## On the biaxial strain in the (001) plane required for a given mean nearest-neighbour distance in BaHf2PbO6 (P4/mmm)

Using the unnamed code and r2SCAN+SOC, a series of runs was performed on BaHf2PbO6 (P4/mmm) to locate the biaxial strain in the (001) plane at which its mean nearest-neighbour distance equals 2.2358 Å within 0.0020 Å. The available settings are limited to -2.4, -1.6, -0.8 and 0 %.

The search begins at 0 %, where the result is 2.2485 Å. The result up to this point is too high. Given that stretching a crystal usually moves its atoms apart, the setting -0.8 % is taken next, and it gives 2.2357 Å. This result is close enough to the target, within the stated tolerance, and the search ends at this point.